## Search over share of Sb replaced by Bi for a chosen lattice parameter c of Sb2Te2Se (R-3m)

The aim was to find the share of Sb replaced by Bi at which the lattice parameter c of Sb2Te2Se (R-3m) reached 10.34 Å, within 0.01 Å. Calculations with rev-vdW-DF2 in VASP 6.6.1 were used. Runs were possible only at 0, 25, 50, 75 and 100 %.

The first run, at 100 %, gave 10.42 Å. Since the opening run sat at the edge of the available settings and came out too high, only one direction was left to search. 50 % followed and returned 10.34 Å. As this lay within the tolerance, the search stopped here, having used two runs.